The task is to pick from 14 crystals that contain tungsten the one whose mean nearest-neighbour distance comes within 0.020 Å of 2.698 Å. Calculations with rev-vdW-DF2 in VASP 6.6.1 are run for one candidate at a time.

For each candidate we already know the mean atomic mass, as shown in the following table.

| candidate | structure | mean atomic mass (u) |
|---|---|---|
| W2Te3Se | Pmm2 | 138.24 |
| WSe3 | P6/mmm | 105.19 |
| TaWSi4 | P4/mmm | 79.52 |
| TaWTe2Se2 | P3m1 | 129.66 |
| HfWTe4 | P2/m | 145.46 |
| ReWS4 | P-6m2 | 83.05 |
| WSe2 | CdI2 type | 113.93 |
| WSeS | Pm | 98.29 |
| HfWSe3S | P3m1 | 105.22 |
| CrWS4 | P-6m2 | 60.68 |
| W4Te7S | P3m1 | 138.38 |
| NbCr2WN2 | P4mm | 68.13 |
| W2TeS3 | C2/m | 98.58 |
| WB | I4_1/amd | 97.33 |

Among crystals that contain tungsten, earlier results show that a higher mean atomic mass mostly goes with a larger mean nearest-neighbour distance. This trend helps us decide which candidate to try next.

The search opens with W2TeS3, whose mean nearest-neighbour distance is 2.466 Å.

The value lies below the target, so the next candidate should have a higher mean atomic mass. We take TaWTe2Se2, with 129.66 u, and obtain 2.644 Å.

A straight line through the last two results puts the target at a mean atomic mass of about 139.09 u. Of the candidates left, W4Te7S comes nearest with 138.38 u, and it gives 2.687 Å.

The result meets the condition, so this is the crystal sought, found after three runs.